## Which of the crystals of four elements meets a target effective hole mass

Which of 10 crystals of four elements has an effective hole mass of 0.181 mₑ, within 0.020 mₑ? The effective hole mass is calculated with PBEsol in the unnamed plane-wave code, one candidate at a time. From previous calculations, the band gap of every candidate is known. The table lists them.

```
candidate,structure,band gap (eV)
PbSbS2Br,C2/m,1.1
TiSnPb2O6,Pmm2,2.2
Ba2TaAsO6,Fm-3m,2.2
K2GaInS4,I-4,2.2
Cd2Pb2TeS3,R3m,0.7
GaB2SbAs2,P3m1,0.3
Al4CdAs4S,R3m,1.5
K2AlInTe4,I-42m,1.2
SrAlGaS4,P4/nbm,2.5
MgZn3Si4N8,P1,3.4
```

The choice is guided by a trend seen earlier for crystals of four elements: those with a larger band gap tend to have a larger effective hole mass.

We start with TiSnPb2O6. Its effective hole mass comes out at 0.544 mₑ. Too high, so the next pick has a smaller band gap. That is PbSbS2Br, at 1.1 eV, and it comes out at 0.738 mₑ. Here the rule of thumb fails: PbSbS2Br lands further from the target. Band gap is clearly only part of the picture. The search continues. The next candidate, GaB2SbAs2, has a smaller band gap of 0.3 eV, chosen because the last result was too high. Its result is 0.171 mₑ. After three runs, the answer is GaB2SbAs2, whose result of 0.171 mₑ meets the target of 0.181 mₑ.